We look for the pressure that brings the band gap of Ba2TiPbO6 (P4/mmm) to 0.224 eV, within 0.030 eV, using PBEsol calculations in VASP 6.6.1. We take the structures as relaxed with PBE and do not relax them again. Each candidate setting must come from this list: 0, 5, 7.5 and 10 GPa.

We start at 0 GPa and obtain 0.000 eV. The search starts at an extreme setting, and the value there is too low. That leaves only one direction to go. Setting 7.5 GPa comes next and yields 0.376 eV.

A linear estimate places the target around 4.5 GPa. We take the nearest setting, 5 GPa, and obtain 0.221 eV. That is within the tolerance, so the search stops here.

The table below lists every run described above, in the order we carried them out.

```
pressure (GPa)	band gap (eV)
0	0.000
7.5	0.376
5	0.221
```